Calculations with PBEsol in VASP are used to find the biaxial strain in the (0001) plane at which the in-plane stress of Zn3HgS4 (P3m1) equals 1.87 GPa to within 0.20 GPa. Only the settings -2, -1, +1 and +2 % were available for the runs.

First, +2 % is tried, giving 2.40 GPa. It is known that more stretching needs more tensile stress. With the present value too high, the next run therefore uses -1 %, which yields -1.29 GPa. The results at -1 % and +2 % lie on either side of the target. A run at +1 %, between them, yields 1.23 GPa. Neither of the adjacent settings +1 % and +2 % meets the tolerance, although the target of 1.87 GPa lies between their results. The closest result belongs to +2 %, with 2.40 GPa. A linear estimate between the two puts the crossing at roughly +1.5 %.

In the table below, the runs described above appear in the order in which they were carried out.

```json
[
  {"strain (%)": 2, "in-plane stress (GPa)": 2.40},
  {"strain (%)": -1, "in-plane stress (GPa)": -1.29},
  {"strain (%)": 1, "in-plane stress (GPa)": 1.23}
]
```